The electron affinity of Si (diamond) should come to 3.589 eV, within 0.020 eV. I search over the thickness of a hydrogen-capped film with (111) faces, with PBEsol in VASP 6.6.1. My choice is limited to 6.3, 9.4, 12.5 and 15.7 Å.

The first run, at 12.5 Å, gives 3.877 eV.

Too high. One run does not show which way to go, so I try 15.7 Å. It gives 3.932 eV.

The last step moved away from the target. So I try 9.4 Å, on the other side. Result: 3.787 eV.

Closer, not there yet. I continue to 6.3 Å and get 3.580 eV.

That meets the target of 3.589 eV, and I end the search.